Strain along [1-100] under uniaxial stress required for a target density in Al3Ir (R-3m)

Calculations with vdW-DF-cx in SIESTA 5.4.2 were used to find the strain along [1-100] under uniaxial stress at which the density of Al3Ir (R-3m) came to 7.480 g/cm³, to within 0.006 g/cm³. Runs were available for -2.4, -1.6, -0.8 and 0 %, and only for these.

Starting at 0 %, the calculation returned 7.399 g/cm³. It is known that stretching a crystal usually lowers its density. With the value too low, -1.6 % was chosen next and gave 7.463 g/cm³. From the last two runs, a linear estimate placed the target near -2.03 %. Since -2.4 % was the closest available setting, it was used, giving 7.492 g/cm³. The search ended without a setting within the tolerance. Settings -2.4 % and -1.6 %, which were neighbours, gave results on either side of 7.480 g/cm³. -2.4 % came closest with 7.492 g/cm³. Linear interpolation between them placed the target at about -2.07 %.